**The density of Si4SnC5 (I-4m2) as a function of biaxial strain in the (001) plane**

We seek the biaxial strain in the (001) plane for which the calculated density of Si4SnC5 (I-4m2) equals 4.221 g/cm³ within 0.008 g/cm³. All runs use PBE in SIESTA 5.4.2. The setting can take only the values -1.5, -0.75, 0, +0.75 and +1.5 %, and each run uses one of these.

Starting at 0 %, the calculation gives 4.133 g/cm³. Result so far: too low. Physical basis for the next step: stretching a crystal usually lowers its density. Next setting: -1.5 %, giving 4.216 g/cm³. This meets the target of 4.221 g/cm³ within the tolerance. The search is complete.